### Adjusting the pressure to reach a set mean nearest-neighbour distance in NiCu (R-3m)

To establish the pressure that gives NiCu (R-3m) a mean nearest-neighbour distance of 2.447 Å (tolerance 0.001 Å), a series of PET-MAD-S 1.6 calculations was performed with UPET. Runs are available at 0, 2, 4 and 6 GPa and at no other settings.

The first calculation, at 0 GPa, gave 2.471 Å. The current result was too high, and given that pressure usually brings the atoms closer together, the appropriate next setting was 4 GPa. This run returned 2.455 Å. A straight line through the last two points reaches the target at about 6.0 GPa. The nearest available setting is 6 GPa, which gave 2.447 Å. The result is within the tolerance, and no further runs were needed. In total the search took three runs.